Finding the share of Bi replaced by Sb that gives InBi2 (P6/mmm) a chosen density

This entry seeks the share of Bi replaced by Sb at which InBi2 (P6/mmm) has a density of 9.414 g/cm³. A deviation of 0.100 g/cm³ is accepted. The runs use r2SCAN in VASP. Runs are available only at the following settings: 0, 25, 50, 75 and 100 %.

Starting at 75 % gives a value of 7.728 g/cm³. The target is higher. With one run only, the way to go is unclear. The next run is at 100 %. It gives 7.105 g/cm³. A straight line through the last two runs reaches the target at about 7 %. The nearest available setting is 0 %. It gives 9.421 g/cm³. This meets the target. The answer is 0 %, with a value of 9.421 g/cm³. The search took three runs.

Table of runs, in order of calculation:

| share replaced (%) | density (g/cm³) |
|---|---|
| 75 | 7.728 |
| 100 | 7.105 |
| 0 | 9.421 |